**A search over the share of Te replaced by Se for a target volume per atom of Ag2As2Te3S3 (Cm)**

This search targets a volume per atom of 26.716 Å³ (within 0.200 Å³) for Ag2As2Te3S3 (Cm) by varying the share of Te replaced by Se. All runs use PBE in CP2K. Calculations were feasible at 0, 33.3, 66.7 and 100 % and at no other setting.

A first calculation at 0 % results in 31.303 Å³. I began at an extreme of the setting range and obtained a value above the target. That left settings on one side only, and I continued with 33.3 %, which yielded 29.254 Å³. A linear estimate from the last two points gives about 75 %. I therefore run at 66.7 %, the nearest available setting, and get 28.794 Å³. The last step went in the right direction but not far enough, so I continue to 100 %. This gives 26.616 Å³. This is close enough to 26.716 Å³ to meet the tolerance, and I stopped there.